The objective was a band gap of 3.6 eV, within 0.1 eV, from one of 10 crystals of space group C222_1. Candidates were calculated one after another in GPAW with PBE. The structures were not relaxed in these runs. They had been relaxed earlier with PBEsol.

For all candidates, the mean atomic mass was available beforehand, as listed below.

| candidate | mean atomic mass (u) |
|---|---|
| Ga2InN3 | 49.38 |
| Ga2InSb3 | 103.26 |
| GeSnF4 | 44.56 |
| GeO2 | 34.88 |
| MgZnHgTe3 | 112.18 |
| Si4GeSn | 50.61 |
| CsLaSi4 | 64.03 |
| Ga2InAs3 | 79.84 |
| Al2GaP3 | 36.10 |
| Ga2InP3 | 57.86 |

Earlier results for crystals of space group C222_1 showed that those with a higher mean atomic mass mostly had a smaller band gap. This trend was used to choose the next candidate.

The initial candidate, Ga2InSb3, yielded a band gap of 0.0 eV.

Too low. The next candidate, GeO2, had a lower mean atomic mass (34.88 u) and gave 3.6 eV.

The result met the target of 3.6 eV within the tolerance, so this was the crystal being sought.